We want to find the thickness of a film with (001) faces at which the surface energy of Ti2N (I4_1/amd) reaches 2.317 J/m², within 0.003 J/m². To answer this, we run LDA calculations in Quantum ESPRESSO. Keep in mind that runs are possible at 4.4, 6.5, 8.7 and 10.9 Å and at no other settings.

At 6.5 Å, the first calculation yields 2.311 J/m².

The value is below the target. With only one run we cannot yet tell the direction, so we try 4.4 Å next, which gives 2.135 J/m².

That took us further from the target, so we try 10.9 Å instead, on the other side, and obtain 2.326 J/m².

The results at 6.5 Å and 10.9 Å bracket the target. A run at 8.7 Å, in between, gives 2.318 J/m².

This is within the tolerance, so the search ends here.